The task is to find the biaxial strain in the (001) plane that brings the density of K2NaCl3 (I4/mmm) to 2.027 g/cm³, within 0.005 g/cm³. Each run is a PBE calculation in GPAW. Only the settings -3, -2, -1 and 0 % are open to us.

First run: at 0 %, the result is 1.960 g/cm³. At this point the value is too low. A known fact helps here: stretching a crystal usually lowers its density. It points the search toward −2 %. The value for −2 % is 2.025 g/cm³. That result is close enough to the target of 2.027 g/cm³. The search stops here.